This search looked for the strain along [100] under uniaxial stress at which PtIr3 (Cmmm) had a volume per atom of 14.882 Å³, within 0.008 Å³. All runs used PBE in VASP 6.6.1. The available settings were 0, +0.8, +1.6 and +2.4 %, and no runs were made at other values.

Starting at 0 %, the calculation returned 14.780 Å³. So far the value had been too low. It is established that stretching a crystal usually gives it more volume, so +0.8 % was chosen for the next run, and it gave 14.834 Å³.

A straight line through the last two runs reached the target at about +1.51 %. The nearest available setting was +1.6 %, which gave 14.887 Å³. This met the requirement, and no further runs were made.